Screening crystals that contain oxygen for a target maximum zone-centre phonon frequency without LO shift

Which of 10 crystals that contain oxygen reaches a maximum zone-centre phonon frequency without LO shift of 503 cm⁻¹, within 20 cm⁻¹? PBE calculations in Quantum ESPRESSO test one candidate at a time. The table lists the mean nearest-neighbour distance of each candidate, as known from earlier calculations.

```
candidate         mean nearest-neighbour distance (Å)
MgV2O6 (C2/m)                                    1.75
LaCuSeO (P4/nmm)                                 2.46
TiO2 (fluorite)                                  2.09
RbIO3 (R3m)                                      2.09
HfTiO4 (P-42_1m)                                 1.99
BaSrTi2O6 (P4mm)                                 2.08
Au4SO (P-43m)                                    2.13
ZrTiO4 (I-4m2)                                   2.00
TiC3O8 (C2/m)                                    1.55
Bi2SeO2 (I4/mmm)                                 2.54
```

Since a larger mean nearest-neighbour distance has mostly meant a lower maximum zone-centre phonon frequency without LO shift for crystals that contain oxygen in earlier results, the next candidate is picked by its mean nearest-neighbour distance.

1. The search starts with HfTiO4, which gives 775 cm⁻¹.
2. To come down, the next choice is LaCuSeO, whose mean nearest-neighbour distance of 2.46 Å is larger. It gives 424 cm⁻¹.
3. To go up, the next choice is Au4SO, whose mean nearest-neighbour distance of 2.13 Å is smaller. It gives 506 cm⁻¹.

With this result the search has found its crystal, after three runs.